Which of 14 crystals that contain phosphorus has a volume per atom of 10.3 Å³, within 0.7 Å³? The volume per atom is calculated for one candidate at a time, with PBE in VASP.

Already available for all candidates is the mean atomic mass, shown in the table.

```
candidate  structure  mean atomic mass (u)
TmMn4P2     P4_2/mnm                    64
Nb4PC2S        P-6m2                    57
GaInSbP         Ima2                    84
Ga2B3P2N3         Cm                    28
Ni2SbPS2        P2_1                    56
Ni4PbP10         R3m                    50
In3Sb2P       I4/mmm                   103
Zn2P2O7         C2/m                    28
Ga4Sb2AsP         P1                    79
Fe2SbP         P-6m2                    66
AlAsPN           R3m                    37
Al3SbP2           Cc                    44
AlIn3P4          R3m                    62
In4SbP3         Amm2                    84
```

Within crystals that contain phosphorus, those with a higher mean atomic mass have mostly shown a larger volume per atom in earlier results, and this guides the search.

We start with AlAsPN, which gives 16.9 Å³.

Since the value is too high, we turn to Ga2B3P2N3, with a lower mean atomic mass of 28 u. The result is 10.5 Å³.

The result is close enough to 10.3 Å³, so this crystal is the one the search was looking for.